### Tuning the minimum direct gap of Al4SbAsP2 (Pmm2) by strain along [100] under uniaxial stress

To establish the strain along [100] under uniaxial stress at which the minimum direct gap of Al4SbAsP2 (Pmm2) equaled 0.702 eV to within 0.004 eV, a series of PBEsol calculations was run in FLEUR MaX-R8.1. The calculations were carried out on structures relaxed with PBE. Only the settings 0, +0.5, +1 and +1.5 % were available for the calculations.

We started at 0 % and obtained 0.645 eV. With the first result too low at an end of the available range, all remaining candidates lay on a single side. +0.5 % was tried next and gave 0.677 eV. A linear estimate based on the last two runs gave about +0.89 %, and the next calculation was made at the nearest setting, +1 %. It gave 0.705 eV. This value fell within the tolerance, so the search was concluded after three runs.